### On the biaxial strain in its plane required for a target band gap in Sb2Te2Se (single layer)

This section determines the biaxial strain in its plane at which the band gap of Sb2Te2Se (single layer) reaches 0.527 eV, within 0.020 eV. The answer is obtained from PBEsol calculations in GPAW. The available runs are restricted to the settings -3, -1.5, 0, +1.5 and +3 %.

At 0 %, the first run yields 0.797 eV.

The value is too high, but one run alone does not indicate the direction of change, so a second run follows at +3 %, giving 0.529 eV. The value is within the tolerance of the target, so the search stops here, after two runs in total.